## Matching a wanted density in ScAlBi2O6 (P4/mmm) by changing the pressure

For ScAlBi2O6 (P4/mmm), I look for the pressure at which the density comes to 8.280 g/cm³, within 0.010 g/cm³, using PBEsol in VASP 6.6.1. Keep in mind that the setup allows 0, 1.5, 3 and 6 GPa and nothing else.

At 0 GPa, the first run comes out at 8.216 g/cm³. The value so far is too low. Since pressure raises the density, I move to 1.5 GPa, which gives 8.283 g/cm³. That result is close enough to 8.280 g/cm³, and the search ends after two runs.